**Finding the biaxial strain in the (001) plane that gives SrHfO3 (I4/mcm) a chosen density**

At what biaxial strain in the (001) plane does the density of SrHfO3 (I4/mcm) reach 7.17 g/cm³, within 0.02 g/cm³? We answer this with calculations using PBE in VASP. Only the following settings are available for runs: 0, +1.5, +3 and +4.5 %.

We begin at 0 % and obtain 7.50 g/cm³.

Because stretching a crystal usually lowers its density, a result that is too high points toward +3 %. Running at +3 %, we obtain 7.17 g/cm³. That is within the tolerance, and the search is complete.